Solving for biaxial strain in the (0001) plane: the density of Ge3N4 (P6_3/m)

We look for the biaxial strain in the (0001) plane that brings the density of Ge3N4 (P6_3/m) to 5.136 g/cm³ within 0.006 g/cm³, using PBEsol in GPAW 26.7.0. Only 0, +0.5, +1 and +1.5 % are available as settings for the runs.

The first run, at 0 %, gives 5.176 g/cm³. We know that stretching a crystal usually lowers its density. With the current value too high, this points to +1 %, which yields 5.098 g/cm³.

Through the last two results, a straight line hits the target near +0.51 %. At +0.5 %, the nearest setting we can use, we get 5.137 g/cm³. The result meets the target 5.136 g/cm³ within the tolerance, and we stop here after three runs.